# Matching a set effective electron mass within crystals of space group P4mm

The task is to find, among 11 crystals of space group P4mm, the one with an effective electron mass of 0.365 mₑ within 0.020 mₑ. Calculations with PBE in GPAW treat the candidates one by one. The following table gives the minimum direct gap of each candidate from earlier calculations.

```
candidate,minimum direct gap (eV)
NaBiI2F2,1.55
CaZrO3,3.97
MgHfO3,2.42
Ba2TiSnO6,2.84
K2Ca2SbAs,1.45
NaNbSb2O6,1.30
ZrSnPb2O6,2.56
NaSn2BiO6,1.76
BaTiO3,2.36
BaCd2AsP,0.48
NaSc2NbO6,2.01
```

The search relies on a trend from earlier results for crystals of space group P4mm: where the minimum direct gap is larger, the effective electron mass is mostly larger as well.

The first candidate is K2Ca2SbAs. Its effective electron mass is 0.235 mₑ. That is too low, so the next candidate has a larger minimum direct gap: BaTiO3, with a minimum direct gap of 2.36 eV. It gives 0.655 mₑ. A straight line through the last two results reaches the target at a minimum direct gap near 1.73 eV. Nearest among those left is NaSn2BiO6 (1.76 eV), with a result of 0.334 mₑ. A linear estimate from the last two results places the target near a minimum direct gap of 1.82 eV. The closest candidate left is NaSc2NbO6, at 2.01 eV, which yields 0.430 mₑ. After four runs, the search stops with no crystal found. The results and the guiding rule give the wanted crystal a minimum direct gap between 1.76 eV and 2.01 eV, yet none of the untried candidates lies there. NaSn2BiO6 comes closest, with 0.334 mₑ.